# Matching a wanted band gap within crystals that contain bismuth

We are looking among 12 crystals that contain bismuth for one with a band gap of 2.844 eV, give or take 0.100 eV. Each candidate is calculated separately with optB88-vdW in VASP. We already have the volume per atom for all candidates from earlier calculations. Here they are.

| candidate | structure | volume per atom (Å³) |
|---|---|---|
| Si2Bi2O7 | Fd-3m | 11.21 |
| Bi2SO2 | Pnnm | 18.11 |
| GeBi2Te4 | R-3m | 33.39 |
| NiBi | NiAs type | 19.90 |
| SnBiBr | P3m1 | 34.62 |
| Ge2Bi2O7 | Fd-3m | 12.37 |
| Sn2Bi2O7 | Fd-3m | 13.97 |
| YBi | rock salt | 31.49 |
| Bi2Se3 | R-3m | 29.52 |
| GeBiSbS4 | I-4m2 | 24.32 |
| GeBi3SbSe7 | P3m1 | 28.06 |
| Pb2Bi2O7 | Fd-3m | 15.18 |

Earlier results for crystals that contain bismuth show that those with a larger volume per atom mostly have a smaller band gap. We use this to choose the next candidate. The first candidate is GeBi3SbSe7, and its band gap comes out as 0.238 eV. That is too low, so the next pick has a smaller volume per atom: Si2Bi2O7, at 11.21 Å³. It gives 2.816 eV. This is the crystal we were after, found after two runs.